Task: find the strain along [110] under uniaxial stress at which the band gap of ZnTe (zinc blende) reaches 1.03 eV, within 0.01 eV. Calculations with PBE in VASP 6.6.1 answer this. Runs are possible only at -4.5, -3, -1.5 and 0 %.

Starting at 0 % yields 1.07 eV.

Already at an end of the range, the first run gave a value that is too high. That leaves settings on one side only. Next is -1.5 %, which gives 1.03 eV.

That is within the tolerance of the target, so the search ends.